This section searches 11 crystals of two elements for one with a density of 3.934 g/cm³, to within 0.200 g/cm³. Candidates are calculated one at a time with r2SCAN+D3(BJ) in GPAW.

The table below lists the candidates together with their mean atomic mass, which is already known.

| candidate | structure | mean atomic mass (u) |
|---|---|---|
| CuI | P-3m1 | 95.2 |
| TiCl4 | P2/c | 37.9 |
| Sr2N | R-3m | 63.1 |
| HgS | P3_121 | 116.3 |
| TaS2 | P6_3/mmc | 81.7 |
| SnTe2 | P6_3mc | 124.6 |
| AlF3 | ReO3 type | 21.0 |
| GeC | Imm2 | 42.3 |
| InN | wurtzite | 64.4 |
| HBr | P6_3/mmc | 40.5 |
| MgTe | wurtzite | 76.0 |

For crystals of two elements, it is known from earlier results that the mean atomic mass and the density mostly rise together: those with a higher mean atomic mass tend to have a higher density. This served as a guide in choosing.

The first calculation is made for GeC and gives 4.702 g/cm³. The value exceeds the target, and the search therefore moves to a lower mean atomic mass. For TiCl4, with a mean atomic mass of 37.9 u, the result is 2.587 g/cm³. This is too low, so a crystal with a higher mean atomic mass is tried next: HBr, whose mean atomic mass is 40.5 u. It gives 3.872 g/cm³. This crystal therefore meets the target of 3.934 g/cm³, and no further candidates need to be examined.